Which of 16 crystals that contain magnesium has a maximum zone-centre phonon frequency without LO shift of 478 cm⁻¹, within 10 cm⁻¹? The maximum zone-centre phonon frequency without LO shift is calculated with MACE-MPA-0 in MACE, one candidate at a time. Known mean atomic mass of the candidates:

| candidate | mean atomic mass (u) |
|---|---|
| MgZn2Cd3O6 (P31m) | 49.02 |
| MgGaCu2 (I-4m2) | 55.28 |
| Mg2TiSnO6 (R3) | 31.12 |
| Mg3Cu2O5 (Immm) | 28.00 |
| Mg3CdO4 (P3m1) | 31.17 |
| Mg3GaAu3Sb (R3m) | 106.91 |
| Mg6MnO8 (Fm-3m) | 21.92 |
| MgZn5O6 (C2) | 37.27 |
| MgZn6O7 (C2/m) | 37.76 |
| Mg2CuHg3O6 (C2/m) | 67.49 |
| Mg2Pb3SeS4 (R3m) | 87.74 |
| MgZn4GeO6 (P3m1) | 37.87 |
| MgNi4S6 (R-3) | 41.04 |
| MgHg3S4 (Pm) | 94.29 |
| MgZnCu2O4 (Pmmm) | 35.10 |
| Mg2ZnCdTe4 (Pm) | 92.10 |

Earlier results for crystals that contain magnesium show that a higher mean atomic mass mostly goes with a lower maximum zone-centre phonon frequency without LO shift. This guides the choice of candidates.

1. MgHg3S4 is calculated first and gives 302 cm⁻¹.
2. The result lies below the target, so MgGaCu2 is tried next, as its mean atomic mass is lower (55.28 u). It gives 279 cm⁻¹.
3. MgGaCu2 gives a result further from the target, contrary to the rule of thumb. So more than mean atomic mass matters. To bring the value up, a candidate with a lower mean atomic mass was needed. The choice was Mg3Cu2O5, at 28.00 u, and its result was 472 cm⁻¹.

That is close enough to the target, and this crystal is the one looked for.